The question was at which share of Zr replaced by Ti the density of Zr2N2O (I4/mmm) reached 3.396 g/cm³, within 0.050 g/cm³. I answered it with calculations using LDA in CP2K 2026.2. Runs were possible at 0, 25, 50, 75 and 100 % and at no other settings.

At 75 %, the first result was 3.701 g/cm³. The value was above the target, but a single run gave no direction, so I tried 25 % as well. That gave 4.181 g/cm³. The step had been in the wrong direction, so I turned around and ran 100 % on the other side. That gave 3.408 g/cm³. That was within the tolerance of the target, so the search stopped there.